The question was at which pressure the band gap of CsPbI2Br (P4/mmm) reached 0.6 eV, within 0.1 eV. We answered it with PBEsol calculations in VASP. The answer had to come from runs at 0, 1, 2 and 4 GPa. Those were the only settings allowed.

At 0 GPa, the first run gave 1.2 eV. The first run had used the setting at one end of the range. Its result was too high. Only settings on one side were left. The next was 2 GPa. It gave 0.9 eV.

Fitting a straight line to the last two points gave about 4.0 GPa. At 4 GPa, the nearest available setting, the value was 0.6 eV. The target was 0.6 eV, and this result fell within the tolerance. The search ended.